Goal: among 10 films that contain arsenic, one with an electron affinity of 3.851 eV, within 0.020 eV. Candidates run one by one with PBEsol+D3(BJ) in GPAW 26.7.0. Geometries come from an earlier relaxation with PBE. The table gives the band gap of each candidate, taken from earlier calculations.

```
candidate          crystal structure    film  band gap (eV)
LiCdAs(110)             half-Heusler  11.2 Å          0.327
Ga2InSb2As(11-20)               P3m1   8.8 Å          0.740
Al5GaAs4P2(010)                   Cm  18.0 Å          0.915
GaInSbAs(11-20)                  R3m   4.4 Å          1.196
Ga3BiAs2(100)                  I-4m2   8.5 Å          0.284
Ga3As2N(100)                    Imm2   7.6 Å          1.170
BAs(110)                 zinc blende  20.4 Å          0.252
Al2SbAs(11-20)                   R3m   4.2 Å          1.670
HgGeAsN(11-20)                  P3m1   7.7 Å          0.964
AlGa2As3(100)                   Imm2   8.1 Å          1.103
```

Among films that contain arsenic, a larger band gap has mostly gone with a smaller electron affinity in earlier results. The choice follows this. First candidate: Al5GaAs4P2(010), electron affinity 4.399 eV. The result is too high, so Al2SbAs(11-20) follows, its band gap larger at 1.670 eV. Result 3.756 eV. That is too low, so the next candidate has a smaller band gap: GaInSbAs(11-20), with 1.196 eV. It gives 3.850 eV. 3.850 eV for GaInSbAs(11-20) meets the target of 3.851 eV, after three runs.